**Searching point defects in crystals that contain sulfur for a given change in volume per atom**

Here's the question. We have 12 point defects in crystals that contain sulfur. Which one has a change in volume per atom of -1.65 %, within 0.20 %? We calculate the change in volume per atom with PBEsol in Quantum ESPRESSO, one candidate at a time. First, the distance to the site's neighbours of each candidate. These come from earlier calculations.

```
candidate,crystal structure,defect,mean distance to neighbours (Å)
NaCrS2,R-3m,"Co-doped, cell of 28 atoms",2.294
Cu2AuAsS4,P-42m,"Si-doped, cell of 32 atoms",2.171
ScTlS2,P6_3/mmc,25% Sn,2.676
Pd3Pb2S2,R-3m,25% As,2.635
RbSO2F,P2_1/m,12.5% H,1.389
AlAgS2,I-42d,"Cu-doped, cell of 32 atoms",2.333
Zn2TeS,P3m1,"I-doped, cell of 32 atoms",2.788
LiScTaS4,P2/m,6.25% Cl,2.725
Ge2TeS,Pm,25% P,2.459
BaNiS2,P4/nmm,12.5% Fe,2.279
Cd3SeS2,P3m1,"I-doped, cell of 36 atoms",2.987
Zn6Se5S,Cm,"N-doped, cell of 24 atoms",1.951
```

Here is a useful trend. Among point defects in crystals that contain sulfur, when the distance to the site's neighbours is larger, the change in volume per atom is mostly larger too. Earlier results show this. We follow it. We start with N-doped Zn6Se5S. Its change in volume per atom comes out at -5.56 %. The value is too low, so we move to a larger distance to the site's neighbours. We take LiScTaS4 with 6.25% Cl (2.725 Å) and get 1.32 %. Linear estimate: a distance to the site's neighbours of about 2.391 Å. Closest remaining: Cu-doped AlAgS2, at 2.333 Å. Value: -1.70 %. That matches -1.65 %. This is the one. It took three runs.